**Finding the pressure that gives PtSnS4 (P2/m) a chosen lattice parameter b**

Using VASP 6.6.1 with PBE+D3(BJ), we search for the pressure at which PtSnS4 (P2/m) reaches a lattice parameter b of 3.6113 Å, within 0.0008 Å. Calculations are available only at the following settings: 0, 1, 2 and 4 GPa.

At 0 GPa, the first calculation gives 3.6282 Å. The value so far is too high. Since pressure usually shortens the lattice parameters, the next setting should lie on the side this indicates, so we try 1 GPa. It gives 3.6240 Å. If we draw a straight line through the last two results, it meets the target near 4.0 GPa. We run at 4 GPa, the closest setting available, and obtain 3.6117 Å. This is within the tolerance of the target, so the search ends here.